Calculations with PW91 in SIESTA are used to find the pressure at which Ba3ZrTi2O9 (Cmm2) has a minimum direct gap of 2.429 eV, within 0.004 eV. The available settings are limited to 0, 2.5, 5, 7.5 and 10 GPa.

The initial calculation is performed at 0 GPa and yields 2.347 eV. The first run was made at one end of the available settings, and its value was too low. Only settings on one side remain, so 2.5 GPa was run next. It gave 2.372 eV. A linear estimate from the last two runs places the target at about 8.2 GPa. The run is made at 7.5 GPa, the nearest available setting, and gives 2.414 eV. A straight-line estimate through the last two points gives about 9.3 GPa. The nearest available setting is 10 GPa, and it yields 2.431 eV. With this, 2.429 eV is reached within the tolerance, and no further setting is tried.